### Finding the strain along [010] under uniaxial stress that gives Ti2AlGa (Cmmm) a target maximum zone-centre phonon frequency without LO shift

The task is to find the strain along [010] under uniaxial stress that puts the maximum zone-centre phonon frequency without LO shift of Ti2AlGa (Cmmm) at 320.8 cm⁻¹, with a tolerance of 0.5 cm⁻¹. We calculate with PET-OMat-S, using UPET 0.3.1. The available settings are -0.75, 0, +0.75 and +1.5 %. There are no runs at any other setting.

We start at +0.75 %. That gives 316.4 cm⁻¹.

Too low, and one run alone gives no direction. At -0.75 % the result is 325.6 cm⁻¹.

On a straight line through the last two results, the target sits at about +0.03 %. At 0 %, the nearest setting, we get 320.5 cm⁻¹.

That meets the target of 320.8 cm⁻¹ within the tolerance, which ends the search.

For reference, the runs just described, in the order they were carried out:

| strain (%) | max. phonon at Γ, no LO shift (cm⁻¹) |
|---|---|
| 0.75 | 316.4 |
| -0.75 | 325.6 |
| 0 | 320.5 |